At which pressure does the volume per atom of YCd3 (Fm-3m) reach 21.734 Å³, within 0.050 Å³? We answer this with r2SCAN+rVV10 calculations in VASP. The available settings are 0, 1, 2, 3 and 4 GPa, and no others can be used for a run.

The starting run at 0 GPa comes out at 22.302 Å³. So far the result is too high. We know that pressure lowers the volume per atom, and this tells us which side to move to. The next setting is 1 GPa, and it gives 21.995 Å³. Fitting a straight line through the last two results gives about 1.9 GPa. The next run is at 2 GPa, as close as we can get, and it gives 21.712 Å³. Since this lies within the tolerance, we stop here.